**Mean nearest-neighbour distance of TiSiC2 (R3m) as a function of strain along [0001] under uniaxial stress**

The target is a mean nearest-neighbour distance of 1.945 Å for TiSiC2 (R3m), with a tolerance of 0.001 Å. The setting varied is strain along [0001] under uniaxial stress, and each point is calculated with PBE in VASP. Only -2, -1, 0, +1 and +2 % can be used as settings for the runs.

A first calculation at 0 % returns 1.939 Å.

The search moves to +1 %, because the value is too low and stretching a crystal usually moves its atoms apart. The result there is 1.946 Å. This is within the tolerance, so the search ends after two runs.